CsBr (rock salt): thickness of a film with (001) faces required for a specified minimum direct gap

The task is to find the thickness of a film with (001) faces at which the minimum direct gap of CsBr (rock salt) reaches 4.42 eV, within 0.01 eV. Each run is a revPBE+D3(BJ) calculation in Quantum ESPRESSO. The crystal structures were relaxed beforehand with a different method, PBEsol. Only the settings 3.6, 7.2, 10.8 and 14.4 Å are supported for runs.

At 10.8 Å, the first run yields 4.45 eV.

The result lies above the target. To find the direction, a second run at 7.2 Å is needed, and it gives 4.42 eV.

The result matches the target 4.42 eV within the tolerance, so no further runs are needed.